This search goes through 10 crystals of two elements, calculating one minimum direct gap at a time with MS0 in VASP, until one comes within 0.200 eV of 2.364 eV. We start from the mean nearest-neighbour distance of each candidate, which earlier calculations have already provided:

```
candidate        mean nearest-neighbour distance (Å)
WO3 (ReO3 type)                                1.904
AlSe (I4/mmm)                                  2.469
Y2O3 (P-3m1)                                   2.270
SnS2 (I-42d)                                   2.413
BeO (P4_2/mnm)                                 1.612
SiO2 (rutile)                                  1.762
TiO2 (I4_1/amd)                                1.944
SiO2 (P2_1)                                    1.605
Y2Se3 (P-3m1)                                  2.858
MoSi2 (P6_222)                                 2.552
```

For crystals of two elements, a larger mean nearest-neighbour distance has mostly gone together with a smaller minimum direct gap in earlier results, and this helps us decide which candidate to try.

A first calculation for TiO2 gives 2.993 eV. The value lies above the target. We therefore choose a crystal with a larger mean nearest-neighbour distance, namely Y2O3 (2.270 Å), which gives 5.132 eV. The result for Y2O3 went the wrong way, despite the rule of thumb. The mean nearest-neighbour distance alone does not settle the question, so we keep searching. Since the result is above the target, we look for a larger mean nearest-neighbour distance. Y2Se3, at 2.858 Å, gives 2.183 eV. This crystal is the one we were looking for, so the search ends after three runs.